Our target is a maximum zone-centre phonon frequency without LO shift of 230.52 cm⁻¹ for SnSe2 (single layer), with a tolerance of 1.00 cm⁻¹. The quantity to vary is the biaxial strain in its plane. Calculations are done with PBEsol in GPAW. The calculations are limited to the settings 0, +1.5, +3 and +6 %.

The first run is at +3 %. It gives 245.10 cm⁻¹. We are above the target. To find the direction, we make a second run at +6 %. It yields 230.53 cm⁻¹. This lies within the tolerance, so we are done.